The question here is which of 14 crystals that contain caesium reaches a band gap of 2.614 eV, within 0.200 eV. Candidates are calculated one after the other with PBE0, using Quantum ESPRESSO 7.5. The calculations use structures that had first been relaxed with r2SCAN.

The search uses the mean atomic mass of each candidate, already known and given in this table.

```
candidate          structure  mean atomic mass (u)
Cs6CuAgO2              P-6m2                   100
CsRbCd2Br6             Fm-3m                    92
Cs2TiCl6               Fm-3m                    58
Cs3YBr6                Fm-3m                    97
Cs2O                    R-3m                    94
CsNa2ScF6               I4/m                    34
CsKF2                 P4/mmm                    53
CsCdBr3     cubic perovskite                    97
CsNiF3      cubic perovskite                    50
CsRbH2                P4/mmm                    55
Cs3CuO              P6_3/mmc                    96
CsRb2ScF6               I4/m                    46
Cs3AgO              P6_3/mmc                   105
CsF                rock salt                    76
```

Within crystals that contain caesium, previous results show an opposite trend between the two properties: as the mean atomic mass increases, the band gap mostly decreases. The next candidate is chosen with this in mind.

The first candidate is CsCdBr3, and its band gap comes out as 2.278 eV. To bring the result up, the search picks a crystal with a lower mean atomic mass: Cs2O (94 u). It gives 2.681 eV. With this result the search is complete. It took two runs in total.